### CaZn2P2 (P-3m1): the pressure needed for a target lattice parameter c

Calculations with LDA in CP2K determine at which pressure the lattice parameter c of CaZn2P2 (P-3m1) reaches 6.388 Å, to within 0.020 Å. The accessible settings are limited to 0, 5, 10 and 20 GPa.

Run one, at 0 GPa: 6.654 Å. So far the result is too high. Because pressure usually shortens the lattice parameters, the search moves to 5 GPa. The result there is 6.500 Å. The linear estimate from the last two runs is about 8.6 GPa. The closest setting available is 10 GPa, which gives 6.377 Å. The value falls within the tolerance, and no further runs are needed.